## Finding the biaxial strain in the (001) plane that gives Hf4Al6CuAu (C2/m) a chosen mean nearest-neighbour distance

The question here is at which biaxial strain in the (001) plane the mean nearest-neighbour distance of Hf4Al6CuAu (C2/m) reaches 2.736 Å, to within 0.001 Å. We answer it with PET-OMat-S calculations in UPET 0.3.1. The available settings are -0.5, 0, +0.5 and +1 %. Any answer therefore has to be one of these values.

We begin at 0 % and obtain 2.718 Å. The result so far is too low. Since stretching a crystal usually moves its atoms apart, the next setting should lie on the side that corrects this, so we ran +0.5 %, which gave 2.727 Å. Drawing a straight line through the last two results, we expect the target near +1.00 %. We take the closest setting we can, +1 %, and get 2.736 Å. That is close enough to the target of 2.736 Å, and no further runs were needed. In total the search took three runs.